Searching crystals of two elements for a chosen density

Here the goal is a density of 3.2 g/cm³, to within 0.2 g/cm³, and the candidates are 14 crystals of two elements. Using PBE in VASP, we calculate them one at a time.

Here is the known mean atomic mass for each candidate:

```json
[
  {"candidate": "AlH7", "structure": "Amm2", "mean atomic mass (u)": 4},
  {"candidate": "MgB5", "structure": "R3m", "mean atomic mass (u)": 13},
  {"candidate": "Ga3S2", "structure": "R-3m", "mean atomic mass (u)": 55},
  {"candidate": "Bi2Br3", "structure": "R-3c", "mean atomic mass (u)": 132},
  {"candidate": "BeTe6", "structure": "P-42m", "mean atomic mass (u)": 111},
  {"candidate": "Ba3Mg", "structure": "Cu3Au type", "mean atomic mass (u)": 109},
  {"candidate": "Cr2Pd", "structure": "antifluorite", "mean atomic mass (u)": 70},
  {"candidate": "Mg3B", "structure": "P2_1", "mean atomic mass (u)": 21},
  {"candidate": "K2H", "structure": "Cmmm", "mean atomic mass (u)": 26},
  {"candidate": "GaH", "structure": "I-43d", "mean atomic mass (u)": 35},
  {"candidate": "Zr3H2", "structure": "R-3m", "mean atomic mass (u)": 55},
  {"candidate": "TiAl3", "structure": "Pmm2", "mean atomic mass (u)": 32},
  {"candidate": "Si6As", "structure": "Immm", "mean atomic mass (u)": 35},
  {"candidate": "AsP2", "structure": "cubic Laves", "mean atomic mass (u)": 46}
]
```

The choice is guided by a pattern seen earlier in crystals of two elements. Those whose mean atomic mass is higher mostly have a higher density. The search begins with Ba3Mg, giving 3.6 g/cm³. That is too high, so the next pick has a lower mean atomic mass: Cr2Pd, at 70 u. It gives 7.4 g/cm³. The result for Cr2Pd moved away from the target, against the rule of thumb, so the mean atomic mass is not all that counts. The search goes on. To bring the value down toward the target, we try a lower mean atomic mass. AlH7, at 4 u, gives 0.5 g/cm³. The last two results, joined by a straight line, reach the target at a mean atomic mass of about 30 u. Among the remaining crystals, TiAl3 is nearest with 32 u, giving 3.3 g/cm³. This crystal fits the target of 3.2 g/cm³, and the search ends here.